Target: a minimum direct gap of 3.052 eV for Ta2O5 (Pmmn), within 0.010 eV. The biaxial strain in the (001) plane is varied in PBE runs with VASP. The only available settings are -1.5, -1, -0.5 and 0 %.

Starting at -0.5 % gives 2.958 eV.

Too low. One run gives no direction, so the second is at 0 %, giving 2.884 eV.

A straight line through the last two runs reaches the target at about -1.14 %. The nearest available setting, -1 %, gives 3.046 eV.

The target, 3.052 eV, is reached within tolerance, so the search ends here after three runs.

Below are all runs from this page, in the order they were made.

| strain (%) | minimum direct gap (eV) |
|---|---|
| -0.5 | 2.958 |
| 0 | 2.884 |
| -1 | 3.046 |